**A crystal with a target elastic constant C12 from a set of crystals that contain lithium**

Which of 11 crystals that contain lithium has an elastic constant C12 of 37 GPa within 3 GPa is determined by MACE-MPA-0 calculations in MACE 0.3.16, one candidate at a time.

From earlier calculations, the candidates have the following volumes per atom.

```
candidate          volume per atom (Å³)
Li2LaAl3 (P6/mmm)                19.420
Li6NCl3 (P-3m1)                  14.317
Li3Cd (Fm-3m)                    18.661
LiLu4AlS8 (F-43m)                22.980
LiTi4TlO8 (F-43m)                12.245
LiSiPb (P6_3/mmc)                21.705
Sr2LiReO6 (Fm-3m)                12.494
LiTi4CuAg2 (P4mm)                16.728
Li2LaIn (Heusler)                22.162
Na3LiNb4N8 (R-3m)                12.032
KLi2CuO2 (I4mm)                  13.562
```

For crystals that contain lithium, earlier results show that a larger volume per atom mostly goes with a lower elastic constant C12, and the choice of candidates follows this.

We start with Li3Cd, which gives 16 GPa. To raise the result, LiTi4CuAg2 is chosen for its smaller volume per atom of 16.728 Å³. It gives 32 GPa. The value is below the target. A candidate with a smaller volume per atom, Li6NCl3 at 14.317 Å³, gives 21 GPa. The result for Li6NCl3 moved away from the target, against the rule of thumb, so the volume per atom does not decide alone. The search continues. Since the value falls short of the target, Na3LiNb4N8 follows, with a smaller volume per atom (12.032 Å³) and a result of 92 GPa. Linear estimation from the last two results suggests a volume per atom near 13.802 Å³. Among the remaining crystals, KLi2CuO2 with 13.562 Å³ is closest and gives 37 GPa. This lies within tolerance, so this crystal is the one sought.